Goal: find the biaxial strain in the (001) plane at which ZnGeP2 (I-42d) has a mean nearest-neighbour distance of 2.3310 Å, within 0.0010 Å. We use r2SCAN calculations in VASP 6.6.1. The data set covers -3, -2, -1 and 0 % and no other settings.

We start at 0 %. This gives 2.3390 Å. Because stretching a crystal usually moves its atoms apart, a value that is too high calls for a move to -2 %. The run with -2 % gives 2.3233 Å.

By a straight line through the last two points, the target lies at about -1.0 %. Nearest setting: -1 %. Result: 2.3308 Å. This matches the target of 2.3310 Å within the tolerance. The search stops after three runs.

The following table gives every run in order.

```
strain (%)	mean nearest-neighbour distance (Å)
0	2.3390
-2	2.3233
-1	2.3308
```